**Selecting by shear modulus among crystals of two elements**

Among 12 crystals of two elements, I wanted to find one with a shear modulus of 18 GPa, allowing 3 GPa. Rather than calculating all of them, I computed the shear modulus with SevenNet-l3i5 in SevenNet for one candidate after another.

The following table summarises the mean nearest-neighbour distance of each candidate, taken from calculations carried out earlier.

| candidate | structure | mean nearest-neighbour distance (Å) |
|---|---|---|
| Ge7C | P-43m | 2.24 |
| TiN | WC type | 2.16 |
| HfCu | CsCl type | 2.80 |
| HfNb2 | cubic Laves | 2.92 |
| RhRu11 | Pmm2 | 2.66 |
| NiF2 | P4_2/mnm | 2.03 |
| AuPt | R-3m | 2.86 |
| Ta6Nb | C2/m | 2.87 |
| RhRu3 | Pmmn | 2.66 |
| TiZn3 | Cu3Au type | 2.78 |
| NiIr | P4/mmm | 2.60 |
| AgMo | WC type | 2.78 |

For crystals of two elements, previous results indicate that the shear modulus is mostly lower when the mean nearest-neighbour distance is larger. This tells me which candidate to take next. I began with TiZn3, for which the shear modulus comes out as 36 GPa. This is too high, so I turned to a crystal with a larger mean nearest-neighbour distance: HfNb2, whose mean nearest-neighbour distance is 2.92 Å. It gives 5 GPa. The straight line through the previous two points meets the target at a mean nearest-neighbour distance near 2.86 Å. I chose AuPt, at 2.86 Å, as the nearest remaining candidate and found 40 GPa. On a linear estimate, the target corresponds to a mean nearest-neighbour distance of about 2.90 Å. Among the candidates not yet tried, Ta6Nb is closest with 2.87 Å. Its result is 19 GPa. I stop here, since this crystal meets the target of 18 GPa.